## Which of the crystals of space group Cm has the wanted bulk modulus

Which of 11 crystals of space group Cm has a bulk modulus of 85.28 GPa, within 5.00 GPa? The bulk modulus is calculated with PET-OMat-S in UPET, one candidate at a time.

Previous work has computed the mean nearest-neighbour distance for each candidate. The table collects these values.

| candidate | mean nearest-neighbour distance (Å) |
|---|---|
| GaIn7Sb7P | 2.755 |
| Mg5Se2S3 | 2.492 |
| Zn4Be2Se3S3 | 2.265 |
| ZrTi2V2N5 | 2.044 |
| CoNi7SiGe7 | 2.344 |
| AlGa3In2N6 | 1.978 |
| Al2Co4Si3Ge | 2.319 |
| GaIn3Bi2Sb2 | 2.823 |
| Si5SnC4 | 1.875 |
| CrFe10W | 2.434 |
| Al2Ga3InAs5P | 2.467 |

Earlier results for crystals of space group Cm show a pattern. Those with a larger mean nearest-neighbour distance mostly have a lower bulk modulus. That helps steer the search.

The search opens with GaIn7Sb7P. Its bulk modulus is 38.97 GPa. This is below the target. A candidate with a smaller mean nearest-neighbour distance should help, and Mg5Se2S3 has one, at 2.492 Å. Its result is 49.94 GPa. The result is too low. The next pick is Al2Co4Si3Ge, with a smaller mean nearest-neighbour distance of 2.319 Å. It returns 160.90 GPa. By a linear estimate, the target sits at a mean nearest-neighbour distance of about 2.437 Å. The best match left is CrFe10W, whose mean nearest-neighbour distance is 2.434 Å. The calculation gives 132.06 GPa. The result is too high. The next pick is Al2Ga3InAs5P, with a larger mean nearest-neighbour distance of 2.467 Å. It returns 61.48 GPa. Here the search comes to an end. The results and the guiding rule suggest that the mean nearest-neighbour distance of the wanted crystal lies between 2.434 Å and 2.467 Å. Every untried candidate lies outside that range. The best result, 61.48 GPa, belonged to Al2Ga3InAs5P. That closes the search after five runs.